We have 10 films with (11-20) faces and want the one whose electron affinity is 2.918 eV, give or take 0.060 eV. Using vdW-DF-C09 in SIESTA, we compute the electron affinity candidate by candidate. The structures used here had already been relaxed with PBEsol.

Earlier calculations give us the band gap of every candidate, listed below.

| candidate | crystal structure | film | band gap (eV) |
|---|---|---|---|
| Ga3SbP2(11-20) | P3m1 | 8.0 Å | 0.87 |
| ZnSiBiAs(11-20) | R3m | 4.2 Å | 0.78 |
| ScAlN2(11-20) | P3m1 | 8.3 Å | 2.22 |
| GaInSbN(11-20) | P3m1 | 3.9 Å | 1.41 |
| NaSnN(11-20) | P6_3mc | 8.3 Å | 0.65 |
| InBAsP(11-20) | P3m1 | 7.4 Å | 0.78 |
| MgPbSeC(11-20) | R3m | 3.9 Å | 0.63 |
| ScAlO3(11-20) | R3c | 7.6 Å | 3.71 |
| Ga2PN(11-20) | P3m1 | 7.0 Å | 1.14 |
| MgZn3O4(11-20) | P3m1 | 4.9 Å | 2.07 |

For films with (11-20) faces, earlier results suggest a simple rule: a larger band gap mostly means a smaller electron affinity. We follow it here.

Our first calculation, for MgZn3O4(11-20), gives 3.784 eV. Since the result is above the target, we pick ScAlO3(11-20), with a larger band gap of 3.71 eV. Result: 2.928 eV. That is within the tolerance, so the search is over.